**On the pressure required for a chosen density in MgZn3O4 (P3m1)**

This search looks for the pressure at which the density of MgZn3O4 (P3m1) equals 5.093 g/cm³, with a tolerance of 0.020 g/cm³. The calculations are done with PBEsol in VASP. No setting other than 0, 3, 6, 9 and 12 GPa is available for a run.

At 0 GPa, the starting point, the result is 4.977 g/cm³. The value so far is too low. Since pressure raises the density, the next setting is 6 GPa. It gives 5.178 g/cm³. The last two runs, joined by a straight line, meet the target near 3.5 GPa. Of the available settings, 3 GPa is closest. It gives 5.081 g/cm³. The search ends here, after three runs. The result is within the tolerance.